The task is to find the biaxial strain in the (001) plane that gives CoSi2 (fluorite) an in-plane stress of 4.378 GPa, to within 0.400 GPa. The in-plane stress is calculated with PW91 in SIESTA 5.4.2. The available runs are limited to -2, -1, +1 and +2 %.

At -2 %, the calculation yields -4.141 GPa. The current value is too low. Since more stretching needs more tensile stress, the setting should move accordingly. The next run uses -1 %. Its value is -2.067 GPa.

The last two runs define a straight line. It meets the target at roughly +2.1 %, so the next run is at +2 %. The value is 4.136 GPa. This value is close enough to the target of 4.378 GPa. No further run is needed.

All of these runs are collected in the following table. They appear in the order in which they were carried out.

```
strain (%)  in-plane stress (GPa)
-2                         -4.141
-1                         -2.067
2                           4.136
```